### Search over biaxial strain in the (0001) plane for a chosen c-axis Drude plasma energy of NiAs (NiAs type)

At which biaxial strain in the (0001) plane does the c-axis Drude plasma energy of NiAs (NiAs type) come to 6.283 eV, within 0.030 eV? This was determined from PBEsol calculations in VASP. Calculations can be carried out at -2, -1, 0, +1 and +2 % only.

A first calculation was made at 0 %, giving 6.641 eV. The value is above the target. Since a single run does not show which way to go, a second one was made at −1 %, giving 6.776 eV. From a straight line through the two most recent results, the target should be met near +2.7 %. The run was made at +2 %, the nearest possible setting, giving 6.285 eV. That lies within the tolerance, and no further runs were needed.